Target: a lattice parameter c of 4.255 Å (tolerance 0.002 Å) for NbRuN2 (P4/mmm), adjusted through the pressure. Method: PET-MAD-S 1.6, UPET 0.3.1. Calculations are available only at 0, 3, 6, 9 and 12 GPa.

The first run, at 12 GPa, gives 4.236 Å. The result is too low. The side of the next step is fixed by the fact that pressure usually shortens the lattice parameters, and the run at 9 GPa gave 4.246 Å. Drawing a straight line through the last two points places the target at about 6.3 GPa. The run at 6 GPa, the nearest available setting, gives 4.256 Å. This is within the tolerance, and the search ends after three runs.